# Tuning the band gap of ZnHgS2 (P3m1) through the biaxial strain in the (0001) plane

Which biaxial strain in the (0001) plane puts the band gap of ZnHgS2 (P3m1) at 1.974 eV, allowing 0.005 eV either way? Runs with PBE0@PBE in GPAW provide the answer. A separate method, LDA, was used to relax the structures first. Runs were possible at a fixed set of values, namely -1.6, -0.8, 0, +0.8 and +1.6 %.

The first run, at 0 %, gives 1.950 eV. The result lies below the target. A second run, at -0.8 %, is needed to find the direction. It yields 1.920 eV.

A linear estimate from the last two runs puts the target near +0.64 %. We run at +0.8 %, the nearest setting. The result is 1.972 eV. At +0.8 %, the result is 1.972 eV. That meets the target of 1.974 eV. The search took three runs.

The table that follows sums up the runs, from first to last.

| strain (%) | band gap (eV) |
|---|---|
| 0 | 1.950 |
| -0.8 | 1.920 |
| 0.8 | 1.972 |